This section determines the thickness of a film with (110) faces that gives BaTe (rock salt) an ionisation energy of 4.05 eV, within 0.02 eV, from PBEsol calculations in VASP. The available settings are limited to 4.9, 9.8, 14.7 and 19.7 Å.

The search begins at 4.9 Å, which gives 4.45 eV. The result at the extreme setting exceeds the target, which leaves settings on a single side. Of these, 9.8 Å is the next to run, and it returns 4.05 eV. This satisfies the tolerance, and the search concludes.